## The biaxial strain in the (0001) plane at which MgAl2C2 (P-3m1) reaches a target band gap

The band gap of MgAl2C2 (P-3m1) is calculated at several values of biaxial strain in the (0001) plane with GLLB-SC in GPAW, until it reaches 3.09 eV to within 0.01 eV. The geometries come from an earlier relaxation with PBEsol. Runs can be carried out at -1.2, 0, +1.2 and +2.4 %, and nowhere in between.

A first run at 0 % yields 3.15 eV. The result exceeds the target, and a second point is needed to see which way to go. At −1.2 % the value is 3.21 eV. The last two runs, joined by a straight line, reach the target at approximately +1.2 %. The next run is therefore at +1.2 %, which gives 3.09 eV. As this is within the tolerance around the target, the search ends.